Strain along [001] under uniaxial stress as a handle on the band gap of Ga5InAs3P3 (Pm)

The task is to find the strain along [001] under uniaxial stress that brings the band gap of Ga5InAs3P3 (Pm) to 1.11 eV, within 0.01 eV, using MS2 in GPAW 26.7.0. One thing to keep in mind is that the structures were relaxed beforehand with a different method, PBEsol. The runs available to us cover 0, +1, +2 and +3 %, and nothing in between.

The first run, at +1 %, gives 1.05 eV.

The result is too low. To find out which way to go, we need a second point, taken at +3 %, and it comes out at 0.93 eV.

A linear estimate from the last two runs points to about 0.0 %. Taking the nearest available setting, 0 %, we get 1.11 eV.

Here the result is inside the tolerance, and the search is done after three runs.